The band gap of crystals that contain tin and a search for a chosen value

This search asks which of 10 crystals that contain tin reaches a band gap of 2.55 eV, within 0.10 eV. We use PBE in the unnamed code and calculate one candidate at a time.

The table below lists the volume per atom for each candidate, taken from earlier calculations.

| candidate | structure | volume per atom (Å³) |
|---|---|---|
| SnC7 | R3 | 7.9 |
| Sr2ZrSnO6 | P4mm | 14.2 |
| SiGe2Sn | Pmm2 | 25.9 |
| Sn3N4 | P6_3/m | 17.2 |
| Zr2NiPdSn2 | P-4m2 | 20.6 |
| SnSeS | Imma | 26.3 |
| HfSi2SnO8 | Cmmm | 10.3 |
| HfSi2SnO8 | Imm2 | 10.4 |
| Ge2SnO6 | C2 | 15.7 |
| CuSn4 | Ccce | 24.7 |

Among crystals that contain tin, earlier results show that the band gap is mostly smaller when the volume per atom is larger. This guided which candidate we tried. The first candidate is Sn3N4, and its band gap comes out as 0.00 eV. The result is below the target. Following the rule of thumb, we turn to a smaller volume per atom and try HfSi2SnO8 (Cmmm) (10.3 Å³), which gives 2.56 eV. That matches the target of 2.55 eV, and so this crystal is the one sought. The search took two runs in total.